The question is which of 12 crystals of three elements has a formation energy of −1.733 eV/atom, within 0.100 eV/atom. The formation energy is calculated for one candidate at a time with PBE+U in VASP 6.6.1. For each candidate, the volume per atom is known from previous calculations and is shown below.

```
candidate	volume per atom (Å³)
VAg5F8 (C2/m)	16.5
Gd2MoC2 (Pnma)	17.7
NdVO3 (Pnma)	12.3
VBO3 (R-3c)	9.4
Eu2AlPd2 (Fdd2)	24.2
Sm5Eu4Ga4 (I4/m)	30.2
NiRhF5 (Cmcm)	13.4
MgCoO2 (P2_1/m)	9.7
Mn2CdO4 (Fddd)	12.5
EuPt2S3 (P4_12_12)	23.5
EuAl3Ru (P4/mmm)	18.8
V3O5F (Pc)	10.8
```

Earlier results for crystals of three elements show that those with a larger volume per atom mostly have a higher formation energy, which helps guide the choice of the next candidate.

Gd2MoC2 was calculated first and gives a formation energy of −0.232 eV/atom. Being too high, this calls for a candidate with a volume per atom that is smaller. VBO3, at 9.4 Å³, gives −2.728 eV/atom. From a straight line through the last two points, the target should lie at a volume per atom of around 12.7 Å³. Mn2CdO4, at 12.5 Å³, is the closest of those left and gives −1.870 eV/atom. A linear estimate from the last two results points to a volume per atom of roughly 13.0 Å³. The nearest remaining crystal is NiRhF5 (13.4 Å³), and its result is −1.941 eV/atom. The result for NiRhF5 moved away from the target, against the rule of thumb, so the volume per atom is evidently not all that matters. The search continues regardless. Being too low, this calls for a candidate with a volume per atom that is larger. VAg5F8, at 16.5 Å³, gives −1.774 eV/atom. The result for VAg5F8 is −1.774 eV/atom, close enough to −1.733 eV/atom, so the search stops there after five runs.